At which thickness of a film with (010) faces does the mean nearest-neighbour distance of Si6GeC (Cm) reach 2.1187 Å, within 0.0020 Å? We answer this with PET-OMat-S calculations in UPET 0.3.1. The calculations can be set up for the following settings and no others: 3.7, 5.6, 7.4 and 9.3 Å.

We start at 9.3 Å and obtain 2.1227 Å. The first result, taken at an end of the range, was too high. This leaves only one direction open. Running with 5.6 Å gives 2.1043 Å. We now know the answer lies between 5.6 Å and 9.3 Å. At 7.4 Å the result is 2.1176 Å. The result lies within the tolerance, and the target of 2.1187 Å is met after three runs.